## Matching a target band gap in Si2GeN4 (Imma) by varying the shear strain between [010] and [001]

The question here is at which shear strain between [010] and [001] the band gap of Si2GeN4 (Imma) reaches 2.919 eV, within 0.008 eV. We answer it with LAK calculations in VASP. Structural relaxation had been done separately, with PBEsol, prior to the calculations reported here. Only the settings 0, +1.12, +2.25 and +3.38 % were available for the runs.

Starting at 0 %, we obtain 2.946 eV. Since the value from the first run is too high and that run already used the end of the range, every remaining candidate lies on one side. The next candidate, +1.12 %, gives 2.933 eV.

Drawing a straight line through the two most recent points gives roughly +2.3 % for the target. The closest setting we can use is +2.25 %, and it yields 2.895 eV. The search ends without a setting inside the tolerance. The target of 2.919 eV falls between the results for +1.12 % and +2.25 %, which are adjacent among the available settings, yet both miss it. +1.12 % comes closest, with 2.933 eV. Interpolating linearly between the two gives an estimate of about +1.5 %.

All runs discussed so far are summarized in the following table, listed in the sequence in which they were carried out.

| strain (%) | band gap (eV) |
|---|---|
| 0 | 2.946 |
| 1.12 | 2.933 |
| 2.25 | 2.895 |